Our task concerns Na2ReI6 (single layer). We look for the share of I replaced by Br at which its lattice parameter a is 7.39 Å, within 0.01 Å. The calculations use PBEsol and run in GPAW. Only the following settings can be chosen for a run: 0, 33.3, 50, 83.3 and 100 %.

Our starting point is 83.3 %. There the calculation gives 7.16 Å.

The result is below the target. We do not yet know the direction to move. We try 50 % and get 7.35 Å.

We moved in the right direction, but not far enough. The next run is further on, at 33.3 %. It gives 7.38 Å.

We have hit the target within the tolerance. The search is over.